The question is at which pressure the mean nearest-neighbour distance of In3BP4 (P-43m) reaches 2.212 Å, within 0.001 Å. Calculations with PBEsol in VASP 6.6.1 answer it. Calculations are available only at 0, 0.5, 1, 1.5 and 2 GPa, so the answer must be chosen from these settings.

The search begins at 0.5 GPa with a value of 2.225 Å.

Because pressure usually brings the atoms closer together, a value that is too high calls for a move to 1.5 GPa. That setting gives 2.216 Å.

A straight line through the last two runs reaches the target near 1.94 GPa. The nearest available setting, 2 GPa, gives 2.212 Å.

This agrees with the target of 2.212 Å within the tolerance, so the search ends after three runs.